Reaching a chosen mean nearest-neighbour distance in NiPtRu2 (P4/mmm) by adjusting strain along [100] under uniaxial stress

Our aim is to tune the strain along [100] under uniaxial stress until the mean nearest-neighbour distance of NiPtRu2 (P4/mmm) equals 2.651 Å within 0.002 Å, with every step computed using PET-OMat-S in UPET 0.3.1. The settings available for the runs are limited to -2.4, -1.2, 0, +1.2 and +2.4 %.

The search opens with a run at +2.4 %, and the result is 2.671 Å. The result up to this point is too high. It is known that stretching a crystal usually moves its atoms apart, so the setting has to be shifted accordingly, and with +1.2 % the calculation gives 2.664 Å. A linear estimate from the last two runs places the target at roughly -1.0 %, so the next run is at the nearest available setting, -1.2 %. It gives 2.640 Å. From the last two points, a straight line hits the target at about -0.1 %. Running at 0 %, as close as the settings allow, yields 2.651 Å. This lies within the tolerance of the target, so the search ends here.

The table below lists all of the runs described above, in the order in which they were made.

| strain (%) | mean nearest-neighbour distance (Å) |
|---|---|
| 2.4 | 2.671 |
| 1.2 | 2.664 |
| -1.2 | 2.640 |
| 0 | 2.651 |